## Which of the crystals of space group P-3m1 has the reflectance at 589 nm we want

I used r2SCAN in VASP to find which of 10 crystals of space group P-3m1 reaches a reflectance at 589 nm of 14 %. The tolerance was 1 %, and each run covered one candidate.

The band gap of every candidate is already known from earlier calculations. I have listed them below.

| candidate | band gap (eV) |
|---|---|
| CaAg2S2 | 1.26 |
| ZnCdC2N4 | 2.67 |
| Mg4ZnSnO6 | 0.48 |
| BaHfN2O8 | 3.73 |
| LaScAl2O6 | 4.03 |
| Al7InAs8 | 0.00 |
| Mg4ZnCdO6 | 2.81 |
| Mg4ZnHgO6 | 1.49 |
| LaAl2BiO6 | 2.61 |
| BaHfSb2O8 | 3.10 |

Earlier results tell us something about crystals of space group P-3m1. When the band gap is larger, the reflectance at 589 nm is mostly lower. I relied on that. I started with LaScAl2O6, which gives 11 %. Too low, so I picked BaHfN2O8, whose band gap is smaller at 3.73 eV. Its result is 9 %. BaHfN2O8 took the result further from the target. That shows the band gap is only a rough guide. To bring the value up I chose BaHfSb2O8, whose band gap of 3.10 eV is smaller. Its result is 9 %. The value is too low. Next came LaAl2BiO6, with a smaller band gap of 2.61 eV. That gives 14 %. This is the one. The search among the crystals stops here.